At which biaxial strain in the (001) plane does the in-plane stress of ZrO2 (P2_1/c) come to -7.9 GPa, to within 0.8 GPa? This is answered here by PBEsol calculations using Quantum ESPRESSO. Calculations are available only at the settings -2, -1, +1 and +2 %.

The first run, at +2 %, gives 7.5 GPa. Because more stretching needs more tensile stress, a value that is too high indicates on which side the search should continue. Accordingly, +1 % is tried next, and 3.9 GPa is obtained. From a straight line through the two latest points, the target is expected at about -2.3 %. A run at -2 %, the nearest possible setting, gives -8.1 GPa. The result agrees with the target, -7.9 GPa, to within the tolerance. The search is therefore stopped.